**Searching crystals that contain indium for a wanted density**

We look for a density of 6.808 g/cm³, to within 0.100 g/cm³, among 11 crystals that contain indium, calculating the candidates one by one with PBE in GPAW.

The mean atomic mass of each candidate is already known and is listed below.

| candidate | structure | mean atomic mass (u) |
|---|---|---|
| Al3In3Sb4As2 | Cm | 88.52 |
| CaIn2As2 | P6_3/mmc | 83.91 |
| In5As4P | Cm | 90.48 |
| AlIn3As4 | Cm | 83.89 |
| LiIn | CsCl type | 60.88 |
| In2CuAu | P-3m1 | 122.54 |
| InAs | wurtzite | 94.87 |
| GaInAsP | P3m1 | 72.61 |
| ZnIn2S4 | spinel | 60.47 |
| In3Cu | P4/mmm | 102.00 |
| GaIn | I-4m2 | 92.27 |

Among crystals that contain indium, a higher mean atomic mass has mostly gone together with a higher density in earlier results. This helps us decide which candidate to try.

We start with ZnIn2S4, which gives 4.554 g/cm³. To bring the result up, we choose Al3In3Sb4As2, whose mean atomic mass is higher at 88.52 u. The calculation gives 4.797 g/cm³. That is too low, so next comes a crystal with a higher mean atomic mass: In3Cu, whose mean atomic mass is 102.00 u. It gives 7.578 g/cm³. Drawing a straight line through the last two points, we expect the target at a mean atomic mass of roughly 98.27 u. InAs, with 94.87 u, is nearest among those left. Its result is 5.356 g/cm³. After four runs, the search stops without finding the crystal. The rule behind the search places its mean atomic mass between 94.87 u and 102.00 u, and no candidate left untried has a value there. The nearest we came was In3Cu, with 7.578 g/cm³.